Ge3Sn2 (R-3m): adjusting biaxial strain in the (0001) plane to reach a required mean nearest-neighbour distance

In this example, runs with PBE in VASP 6.6.1 are made at different settings of biaxial strain in the (0001) plane until the mean nearest-neighbour distance of Ge3Sn2 (R-3m) lies within 0.0020 Å of 2.6158 Å. Calculations are available only at the following settings: -1.6, -0.8, 0, +0.8 and +1.6 %.

Starting at 0 %, the calculation gives 2.6004 Å. So far the value is too low. It is known that stretching a crystal usually moves its atoms apart. The search therefore moves to +1.6 %, with the result 2.6169 Å. This agrees with the target of 2.6158 Å to within the tolerance, which ends the search after two runs. Linear interpolation between the runs places the exact value 2.6158 Å at roughly +1.493 %.